Among 10 crystals of two elements, the crystal with a mean nearest-neighbour distance of 3.12 Å, within 0.02 Å, was searched for by calculating candidates individually with HSE12s in the unnamed plane-wave code.

The mean atomic mass, which is already known for every candidate, is listed below.

```
candidate            mean atomic mass (u)
Cu7Si (Fm-3m)                        59.1
RuO2 (rutile)                        44.4
Rh7Sn (Fm-3m)                       104.9
NbN (rock salt)                      53.5
WSi2 (I4/mmm)                        80.0
Zr2Ni (I4/mcm)                       80.4
NbCr2 (cubic Laves)                  65.6
NbN (NiAs type)                      53.5
TiAl3 (Cu3Au type)                   32.2
BaSn2 (CdI2 type)                   124.9
```

In previous work on crystals of two elements, crystals with a higher mean atomic mass were found for the most part to have a larger mean nearest-neighbour distance. This observation informed the order in which candidates were examined.

The initial candidate was Rh7Sn, whose mean nearest-neighbour distance came out at 2.71 Å. With the result below the target, the search moved to BaSn2, whose mean atomic mass is higher at 124.9 u, and obtained 3.13 Å. As the value lies within the tolerance, this is the crystal sought, found after two runs.